For BiSbTe3 (single layer), we look for the biaxial strain in its plane at which the band gap equals 0.862 eV within a tolerance of 0.020 eV. The answer is found by running PBEsol calculations in GPAW 26.7.0 at several settings. The settings available for runs are -3, -1.5, 0, +1.5 and +3 %, and each run uses exactly one of them.

At 0 %, the starting point, the calculation yields 0.739 eV. Because the value falls short of the target and the right direction cannot be told from a single run, a second run is placed at -1.5 %, with the result 0.856 eV. This meets the target of 0.862 eV within the tolerance, and the search stopped after two runs in total.